Here the task is to find which biaxial strain in the (001) plane gives BaZr2PbO6 (Pmm2) a band gap of 3.69 eV, within 0.01 eV, and r2SCAN calculations in VASP 6.6.1 do the work. What we have to work with is a fixed set of settings, namely 0, +1, +2 and +3 %.

Our opening run at 0 % yields 3.89 eV.

The first run lay at the limit of the available settings, and its value is too high. Of the settings left, +2 % is taken next. The result is 3.69 eV.

This lands close enough to 3.69 eV, so we are done after two runs.